A survey of crystals of the NiAs type in pursuit of a target c-axis phonon-limited resistivity at 300 K

Calculations with r2SCAN in the unnamed plane-wave code are used to identify which of 11 crystals of the NiAs type reaches a c-axis phonon-limited resistivity at 300 K of 21.8 μΩ cm, within 0.8 μΩ cm. The candidates are treated one at a time.

For each candidate, the Drude plasma energy is already known from previous calculations:

```
candidate	Drude plasma energy (eV)
ZrS	3.7
AlAg	7.1
TiP	4.0
NiSb	6.4
TaP	3.5
NbC	5.4
WP	6.1
PdSb	6.8
AlRh	6.7
HfS	3.9
PdSn	7.3
```

In crystals of the NiAs type, as earlier calculations show, a higher Drude plasma energy mostly coincides with a lower c-axis phonon-limited resistivity at 300 K. The search takes this tendency as its guide.

The search starts with TiP, which gives 18.9 μΩ cm. Too low, then. Moving to a lower Drude plasma energy leads to TaP (3.5 eV), for which the calculation returns 30.5 μΩ cm. The target should lie near a Drude plasma energy of 3.9 eV, by a straight line through the last two results. HfS has 3.9 eV, the nearest value left. The calculation gives 29.6 μΩ cm. The results gathered so far, read alongside the guiding rule, place the Drude plasma energy of the sought crystal somewhere between 3.9 eV and 4.0 eV. No untested candidate sits within those bounds, and so the search ends here. The closest value came from TiP, with 18.9 μΩ cm.